The goal is a band gap of 0.978 eV for LiCoO2 (R-3m), with a tolerance of 0.006 eV, and the setting we vary is the biaxial strain in the (0001) plane. Each run is a PBE calculation in VASP 6.6.1. We can only run the calculation at a fixed set of settings, namely 0, +1, +2 and +3 %.

We start at 0 % and get 1.019 eV.

So the opening run was at the edge of the range, and it gave too high a value. There is no room to go further out, which means every remaining candidate is on one side. We take +2 % next and get 0.937 eV.

A linear estimate from the last two points puts the target near +1.0 %. So we go to +1 %, the closest available setting, and get 0.978 eV.

That meets the target of 0.978 eV within the tolerance. The search took three runs in total.

For reference, here is every run in the order it was made.

| strain (%) | band gap (eV) |
|---|---|
| 0 | 1.019 |
| 2 | 0.937 |
| 1 | 0.978 |